I looked for the thickness of a film with (100) faces at which SnSiO4 (Pmn2_1) has an electron affinity of 5.83 eV, allowing 0.06 eV either way, using r2SCAN in VASP. As it stands, we can compute results at 4.4, 5.9, 7.4 and 8.9 Å and at no other settings.

The starting point was 7.4 Å, where the result was 5.64 eV. The result is too low, but a single run cannot indicate the direction. A second run at 5.9 Å gave 5.84 eV. With this result the target is met within the tolerance, after two runs.